Search over biaxial strain in the (001) plane for CaF2 (fluorite). Target volume per atom: 13.7 Å³ within 0.1 Å³. Each run is an LDA calculation in CP2K 2026.2. The choice is limited to 0, +1.5, +3 and +4.5 %. Runs at other settings are not possible.

At 0 %, the first calculation gives 12.9 Å³. The result is too low. From physics, stretching a crystal usually gives it more volume. That points to +3 % as the next setting. +3 % gives 13.4 Å³.

A straight line through the last two runs reaches the target at about +4.8 %. The nearest available setting is +4.5 %. It gives 13.7 Å³. This is within the tolerance. The search ends here.